Target: a mean nearest-neighbour distance of 2.45 Å, within 0.04 Å. Candidates: 8 crystals that contain lithium. Method: r2SCAN in the unnamed code, one candidate per run.

Candidates and their known mean atomic masses:

```
candidate   structure  mean atomic mass (u)
Li4GeCO6           C2                 17.37
LiTaO3            R-3                 47.18
LiTi2          I4/mmm                 34.22
LiMgAuSn        F-43m                 86.73
LiSc2Rh       Heusler                 49.94
LiCuB2C2        P-3m1                 19.35
LiInSe2          R-3m                 69.93
Li4CuAuSb2        R3m                 66.47
```

The selection uses a trend from earlier results for crystals that contain lithium: where the mean atomic mass is higher, the mean nearest-neighbour distance is mostly larger.

Starting with LiTi2, the result is 2.76 Å. Too high. Moving to a lower mean atomic mass, the next run is Li4GeCO6 (mean atomic mass 17.37 u), with a result of 1.64 Å. The result falls short of the target. The next candidate has a higher mean atomic mass: LiCuB2C2 (19.35 u), which gives 1.85 Å. The search ends without a match. Based on the results so far and the selection rule, the wanted crystal should have a mean atomic mass between 19.35 u and 34.22 u, but none of the remaining candidates falls in that range. The closest result was that of LiTi2, at 2.76 Å.